# How to screen crystals that contain nickel for a target density

This search goes through 11 crystals that contain nickel to find one with a density of 7.3 g/cm³, within 0.4 g/cm³. The density is calculated with PBEsol in VASP, one candidate at a time.

To guide the choice, the table below gives the known mean atomic mass for every candidate.

| candidate | structure | mean atomic mass (u) |
|---|---|---|
| MnNi3PdPt3 | P4mm | 115 |
| CoNi3Si4 | Pmc2_1 | 43 |
| Ni2Cu3AgSn2 | R3m | 82 |
| CrNiAs | P-62m | 62 |
| NiRu3 | P-6m2 | 90 |
| Ni3P | I-4 | 52 |
| Al2CoNi | Pm | 43 |
| Ni2CuPt12 | I4/m | 168 |
| Mn4Al5Ni | P4/mmm | 41 |
| Al3NiCuRh | P4mm | 51 |
| Ni3Sn4 | C2/m | 93 |

For crystals that contain nickel, earlier results show a common pattern: when the mean atomic mass is higher, the density is mostly higher as well. Let's use that to pick candidates.

The first candidate is Ni3P, and its density comes out as 8.1 g/cm³. That is too high, so next is a crystal with a lower mean atomic mass: Al2CoNi, at 43 u. It gives 5.9 g/cm³. From the last two results, a linear estimate points to a mean atomic mass of roughly 49 u. We try Al3NiCuRh, whose mean atomic mass of 51 u is nearest, and obtain 6.7 g/cm³. After three runs, it is time to take stock. The rule behind the search, together with the results we have, places the wanted mean atomic mass between 51 u and 52 u. No candidate that is still untried lies in that range. Of everything computed, Al3NiCuRh came nearest, at 6.7 g/cm³.